The task is to find which of 10 crystals of space group R3 has a minimum optical phonon frequency of 215 cm⁻¹, within 3 cm⁻¹. The minimum optical phonon frequency is calculated for one candidate at a time with MACE-MPA-0 in MACE 0.3.16.

The following table gives the volume per atom for each candidate, as obtained in earlier calculations.

| candidate | volume per atom (Å³) |
|---|---|
| Zr3Sn3N8 | 16.0 |
| NaZr2BiO6 | 14.2 |
| ScCuSn2O6 | 12.5 |
| VAl3O6 | 9.2 |
| ZrSi5Ge2C4 | 14.0 |
| InCo4Ge3 | 13.3 |
| MnCdSn2O6 | 13.0 |
| LaYAl2O6 | 12.0 |
| MgGeSn2O6 | 12.7 |
| Mg2CdHg3O6 | 15.9 |

In earlier results for crystals of space group R3, the minimum optical phonon frequency has mostly been lower where the volume per atom is larger, so the volume per atom serves as a guide for picking candidates.

1. Our first calculation, for Mg2CdHg3O6, gives a minimum optical phonon frequency of 35 cm⁻¹.
2. Too low, so we choose a smaller volume per atom. The next candidate is LaYAl2O6 (12.0 Å³), which gives 124 cm⁻¹.
3. The result is below the target. We move to a crystal with a smaller volume per atom, VAl3O6 at 9.2 Å³, and obtain 216 cm⁻¹.

This is the crystal the search was looking for.